### Crystals that contain titanium screened for a target shear modulus

From a set of 8 crystals that contain titanium, a crystal with a shear modulus of 88 GPa (tolerance 3 GPa) is sought. The calculations are carried out with PBE+U in SIESTA 5.4.2, for one candidate at a time. For each candidate, the volume per atom is available from earlier work and appears in the table below.

\begin{tabular}{lr}
\hline
candidate & volume per atom (Å³) \\
\hline
PbTiO3 (cubic perovskite) & 12.7 \\
TiSiO4 (F-43m) & 21.4 \\
TiNiF6 (Fm-3m) & 15.1 \\
Sr2HfTiO6 (Fm-3m) & 13.3 \\
BaSrZrTiO6 (F-43m) & 13.8 \\
HfTiPb2O6 (Fm-3m) & 13.6 \\
SrTiO3 (cubic perovskite) & 12.5 \\
MgTiO3 (cubic perovskite) & 11.5 \\
\hline
\end{tabular}

The search is guided by earlier results for crystals that contain titanium: in these, a larger volume per atom is mostly accompanied by a lower shear modulus. The search begins with TiSiO4, for which the calculated shear modulus is 24 GPa. With the value too low, TiNiF6 is chosen next for its smaller volume per atom of 15.1 Å³. The calculation returns 34 GPa. Too low. The search turns to MgTiO3, whose volume per atom of 11.5 Å³ is smaller, and finds 88 GPa. With this result inside the tolerance, the crystal sought has been found after three runs.